For InP (zinc blende), the biaxial strain in the (110) plane that gives an in-plane stress of 2.7 GPa, within 0.3 GPa, is sought here with LDA in CP2K. The accessible settings are limited to -2, -1, +1 and +2 %, and no intermediate values can be run.

The first run, at -1 %, gives -1.4 GPa. It is known that more stretching needs more tensile stress. With the current value too low, the search moves to +1 %, and the run returns 1.3 GPa. A straight line through the last two runs reaches the target at about +2.0 %. The nearest available setting is +2 %, which gives 2.6 GPa. Here the result falls within the tolerance, which concludes the search.